Among 13 crystals that contain aluminium, we look for a formation energy of −2.755 eV/atom within 0.100 eV/atom. Candidates are run one after another, with r2SCAN in VASP.

Earlier calculations give the volume per atom of each candidate. They are listed below.

```
candidate,volume per atom (Å³)
MgAl2SnO6 (R32),9.5
Al2GaIn4B3Sb10 (C2),27.7
Al3Fe2 (I4/mmm),12.1
Al3NiCu (P-3m1),14.0
La2AlBiO6 (P-6m2),15.8
AlIn3Se4 (Pm-3m),24.2
Al3In2As4N (Cm),22.0
Al3Ga2InSb6 (Pm),30.2
ScAl5N6 (P-4m2),11.0
Nb2AlC (R-3m),14.8
AlInAs2 (R3m),25.5
Sc2AlInN4 (P2/m),11.0
AlGa3Ag4Se8 (C2),24.8
```

We use a trend from earlier results for crystals that contain aluminium: where the volume per atom is larger, the formation energy is mostly higher.

1. The search begins with Al3In2As4N. The result is −0.482 eV/atom.
2. Above target. MgAl2SnO6 has a smaller volume per atom, 9.5 Å³, and gives −2.694 eV/atom.

This crystal is the one we were looking for.